**Selecting a crystal by density from crystals that contain aluminium**

The question here is which of 13 crystals that contain aluminium has a density of 3.95 g/cm³, within 0.20 g/cm³. I calculated the density for one candidate at a time with SevenNet-l3i5 in SevenNet 0.13.0.

The mean atomic mass of each candidate is already known and is listed below.

```
candidate        structure  mean atomic mass (u)
AlFeBi2O6           P4/mmm                  59.7
CaLiAlF6              P312                  20.9
Al2Cu         antifluorite                  39.2
LaScAlInO6             I-4                  42.2
AlAu2             P6_3/mmc                 140.3
KHf2AlS5O             Amm2                  59.9
Al2GaInTe3Se          Immm                  87.5
AlB2As3               P3m1                  45.6
AlGa3Ag4Te8             C2                 105.5
AlBiO3              I4/mcm                  56.8
Y2AlRe2Sb             Amm2                 116.5
BaAl2SnO6           P4/mmm                  40.6
Al2GaInAs2P2          P3m1                  56.3
```

Among crystals that contain aluminium, a higher mean atomic mass has mostly gone with a higher density in earlier results. This guided the choice of candidates.

I began with AlB2As3, which gave 4.61 g/cm³.

As the result was above the target, the next candidate needed a lower mean atomic mass. Al2Cu, with 39.2 u, gave 4.02 g/cm³.

This crystal is the one that was sought, and the search ended after two runs.